This search fixes the strain along [010] under uniaxial stress for which InBN2 (Cm) reaches a density of 5.520 g/cm³, give or take 0.005 g/cm³. Calculations: r2SCAN, VASP. We can run the calculations only at 0, +1, +2 and +3 %.

We start at 0 % and get 5.619 g/cm³. The value so far is too high. Since stretching a crystal usually lowers its density, the next run moves to +1 %, which gives 5.585 g/cm³.

A straight line through the last two runs reaches the target at about +2.9 %. The nearest available setting is +3 %, and it gives 5.523 g/cm³. The result falls within the tolerance, and the search ends.

The following table collects the runs above in chronological order.

| strain (%) | density (g/cm³) |
|---|---|
| 0 | 5.619 |
| 1 | 5.585 |
| 3 | 5.523 |